Target: a minimum direct gap of 3.57 eV, give or take 0.10 eV. Candidates: 12 crystals of three elements. Method: PBE in the unnamed plane-wave code, one crystal per run.

For every candidate, the volume per atom is available from earlier calculations. They are listed below.

| candidate | structure | volume per atom (Å³) |
|---|---|---|
| AgNbO3 | C2/c | 17.2 |
| Al2GaAs3 | Imm2 | 23.6 |
| HfSi3O8 | Immm | 9.3 |
| Zn6TeSe5 | P3m1 | 24.5 |
| ZrTi3O8 | P2 | 11.0 |
| HgPbS2 | I4/mcm | 23.5 |
| LaY4N5 | R-3m | 15.5 |
| GaAlSb2 | R3m | 30.1 |
| TaVO5 | P2_1/m | 13.3 |
| Sc3AlN4 | P4/mmm | 10.9 |
| Cd5Te4Se | R3m | 34.9 |
| LiAgH2 | Pmn2_1 | 10.7 |

For crystals of three elements, earlier results point one way: a larger volume per atom mostly comes with a smaller minimum direct gap. The choice of candidate follows this.

The first crystal calculated is Al2GaAs3. Result: 1.21 eV.

The value falls short. A smaller volume per atom should help, so HfSi3O8, at 9.3 Å³. It gives 3.63 eV.

So this is the crystal we were looking for.